**Finding the pressure that gives ScAlO3 (R-3c) a chosen minimum direct gap**

This section looks for the pressure at which the minimum direct gap of ScAlO3 (R-3c) comes to 4.54 eV (to within 0.01 eV). The calculations use r2SCAN in the unnamed plane-wave code. The choice of settings is limited to 0, 5, 10, 15 and 20 GPa, and no further values can be calculated.

The search starts at 15 GPa. The result there is 4.62 eV.
The result exceeds the target, but it does not tell us which way to go. A second run at 5 GPa gives 4.55 eV.
Since this is close enough to 4.54 eV, the search ends at this point.